Solving for strain along [100] under uniaxial stress: the mean nearest-neighbour distance of Al3In3Ni4 (P2/m)

We look for the strain along [100] under uniaxial stress that brings the mean nearest-neighbour distance of Al3In3Ni4 (P2/m) to 2.4862 Å within 0.0008 Å, using PBE in GPAW. Only -2.4, -1.2, 0, +1.2 and +2.4 % are available as settings for the runs.

The search begins at 0 %, which gives 2.4803 Å.
The current result is too low. We use the fact that stretching a crystal usually moves its atoms apart and choose +1.2 % as the next setting. This run gives 2.4842 Å.
Still short of the target, we step further to +2.4 %, which returns 2.4884 Å.
Between the neighbouring settings +1.2 % and +2.4 % the result passes the target 2.4862 Å, but neither run lands within the tolerance. Of the two, +1.2 % gives the closer value, 2.4842 Å. Interpolating linearly, we place the target at roughly +1.8 %.